**Target band gap of Al2GaInO6 (Cm): scan over biaxial strain in the (010) plane**

This search looked for the biaxial strain in the (010) plane at which Al2GaInO6 (Cm) had a band gap of 2.773 eV, within 0.020 eV. All runs used PBE+D3(BJ) in Quantum ESPRESSO. Structural relaxation had been carried out earlier with PBEsol, and the relaxed structures were used as given. The available settings were -1.5, -0.75, 0, +0.75 and +1.5 %, and no runs were made at other values.

Starting at -0.75 %, the calculation returned 2.860 eV. Because the value was too high and one run could not tell the direction, the next run was placed at +0.75 %. It gave 2.694 eV. A linear estimate from the last two runs put the target at about +0.04 %, so we ran at 0 %, the closest setting available. It gave 2.779 eV. This was close enough to the target, and we stopped the search at that point.

The table below lists all runs described above, in the order in which they were made.

```
strain (%)  band gap (eV)
-0.75               2.860
0.75                2.694
0                   2.779
```